Worked example: the pressure at which BaHfTi2O7 (Imma) reaches a given change in volume per atom

Here the pressure is varied until the change in volume per atom of BaHfTi2O7 (Imma) lies within 0.30 % of −2.10 %. Every run uses r2SCAN+rVV10 and the unnamed program. Runs are available at 4, 8, 12 and 16 GPa only, so the answer must be sought among these settings.

At 8 GPa the calculation gives −3.97 %. The result falls short of the target, and one run gives no sense of direction, so the next trial is at 4 GPa. It returns −2.09 %.

This is within the tolerance, so the search stops here. By interpolation between the runs made, the value would equal −2.10 % at roughly 4.02 GPa.